**Locating the pressure at which AlGa2InO6 (Cm) reached the desired band gap**

We sought the pressure at which AlGa2InO6 (Cm) had a band gap of 2.434 eV, within 0.020 eV, and answered the question with PBE in VASP. Only the settings 0, 3, 6, 9 and 12 GPa were open to calculation.

At 0 GPa, the first calculation yielded 1.675 eV.

A value that was too low came from the first run, which had used the outermost setting. This left settings on a single side, and the run with 3 GPa that came next gave 1.873 eV.

By a linear estimate through the last two points, the target lay at about 11.5 GPa. At 12 GPa, the nearest setting that could be used, the result was 2.464 eV.

The target was bracketed by the runs at 3 GPa and 12 GPa. A run at 9 GPa, which lay between them, gave 2.388 eV.

Although the target of 2.434 eV lay between the results of the adjacent settings 9 GPa and 12 GPa, neither result fell within the tolerance. 12 GPa came closest, giving 2.464 eV. Interpolating linearly between the two results, the target would have been reached at about 10.8 GPa.

All calculations mentioned in this section appear below, listed in the sequence in which they were run.

| pressure (GPa) | band gap (eV) |
|---|---|
| 0 | 1.675 |
| 3 | 1.873 |
| 12 | 2.464 |
| 9 | 2.388 |